Setting the biaxial strain in the (001) plane to reach a chosen volume per atom in YGaN2 (P-4m2)

We want to find the biaxial strain in the (001) plane at which the volume per atom of YGaN2 (P-4m2) reaches 14.33 Å³, within 0.02 Å³. We answer this with calculations using PBEsol in VASP. Only the following settings are possible for the runs: -3, -2, -1 and 0 %.

At 0 %, the first run gives 14.44 Å³. It is known that stretching a crystal usually gives it more volume. The current value is too high, so the next setting was -1 %. This run gave 14.34 Å³. This is within the tolerance, and the search is finished.